# Adjusting biaxial strain in the (0001) plane to reach a chosen maximum zone-centre phonon frequency without LO shift in WS2 (R3m)

I wanted to find the biaxial strain in the (0001) plane at which the maximum zone-centre phonon frequency without LO shift of WS2 (R3m) reaches 434.8 cm⁻¹, within 0.5 cm⁻¹, using PBE+D3(BJ) calculations in the unnamed code. My runs are restricted to a fixed set of settings, namely -2.25, -1.5, -0.75 and 0 %.

I started at -2.25 % and obtained 441.4 cm⁻¹.

Because the first result was too high at the extreme setting, only one side of the range is left to search. I took -1.5 % next and obtained 438.2 cm⁻¹.

A straight line through the last two runs reaches the target at about -0.70 %. The nearest available setting is -0.75 %, which gave 434.8 cm⁻¹.

The result lies within the tolerance of the target, so no further runs are needed.